# Finding the biaxial strain in the (111) plane that gives Ca (fcc) a chosen Fermi velocity

For Ca (fcc), the question is which biaxial strain in the (111) plane gives a Fermi velocity of 3.638 ×10⁵ m/s within 0.009 ×10⁵ m/s. It is answered with PBEsol calculations, run in the unnamed code. Runs are possible at -1, 0, +1 and +2 %, and not at any setting in between.

At 0 %, the first run yields 3.660 ×10⁵ m/s. This is too high. With only one run, the direction is not yet known, so a second run is made at +2 %. It gives 3.781 ×10⁵ m/s. Going in the other direction, the next run at -1 % gives 3.614 ×10⁵ m/s. The search ends without a match. The target, 3.638 ×10⁵ m/s, lies between the results of the neighbouring settings -1 % and 0 %, and both miss it by more than the tolerance. The nearest is 0 % at 3.660 ×10⁵ m/s, and linear interpolation places the target near -0.5 %.

The following table records each of these runs in sequence, from the first to the last.

\begin{tabular}{lr}
\hline
strain (\%) & mean Fermi velocity (×10⁵ m/s) \\
\hline
0 & 3.660 \\
2 & 3.781 \\
-1 & 3.614 \\
\hline
\end{tabular}